Sought: the biaxial strain in the (001) plane that brings the minimum direct gap of CuAgS (Cmcm) to 0.36 eV, within 0.01 eV. Each run uses revTPSS in VASP. Before these calculations, all structures had been relaxed with PBE. The choice is limited to -1.5, 0, +1.5 and +3 %, since calculations are possible at these settings and at no others.

First, 0 %: the run gives 0.31 eV. That lies below the target. To find the direction, a second run is made at +1.5 %, and it gives 0.36 eV. That result is within the tolerance, and the search stops after two runs.